**NbWMo2S8 (Pmm2): pressure needed for a given lattice parameter a**

At which pressure does NbWMo2S8 (Pmm2) have a lattice parameter a of 3.1619 Å? Tolerance 0.0030 Å. Runs use PBE+D3(BJ) in GPAW 26.7.0. The available settings are 0, 1.5, 3 and 6 GPa. Nothing in between can be run.

Initial setting 0 GPa. Got 3.1911 Å. Value too high at this point. Pressure usually shortens the lattice parameters, so we try 3 GPa next. The run gives 3.1626 Å. The result is within the tolerance. The search is finished after two runs.